We look for a crystal among 9 crystals with the zinc-blende structure with a density of 7.177 g/cm³. A deviation of up to 0.200 g/cm³ is accepted. Each candidate is calculated separately with VASP 6.6.1 at the PBE level.

The table below gives the known mean atomic mass of each candidate.

| candidate | mean atomic mass (u) |
|---|---|
| HgS | 116.3 |
| GaCd | 91.1 |
| AsF | 47.0 |
| SiSb | 74.9 |
| GdO | 86.6 |
| GaSb | 95.7 |
| CsH | 67.0 |
| MgO | 20.2 |
| CoAu | 128.0 |

In earlier results for crystals with the zinc-blende structure, candidates whose mean atomic mass is higher mostly have a density that is higher. We rely on this when choosing.

The first candidate is GaCd. Its density comes out as 4.932 g/cm³. Too low. We move to a higher mean atomic mass and try CoAu (128.0 u). The result is 9.536 g/cm³. A straight line through the last two results puts the target at a mean atomic mass of about 109.1 u. Of the remaining candidates, HgS comes nearest (116.3 u). It gives 7.149 g/cm³. This crystal matches the target within the tolerance. The search is done.